Minimum direct gap of AlGaIn2O6 (R3) as a function of pressure

At which pressure does AlGaIn2O6 (R3) reach a minimum direct gap of 2.231 eV, within 0.020 eV? This is determined by calculations with PBEsol in VASP. Runs exist for 0, 3, 6, 9 and 12 GPa only. Other settings are not covered.

Starting value: 2.148 eV at 0 GPa. Result of the first run, at an extreme setting: too low. Settings on one side are therefore excluded, and 6 GPa is run next. It gives 2.327 eV.

The last two runs, joined by a straight line, give an estimate of 2.8 GPa. At 3 GPa, the nearest setting available, the result is 2.242 eV. This value meets the target within the tolerance, and the search is finished after three runs.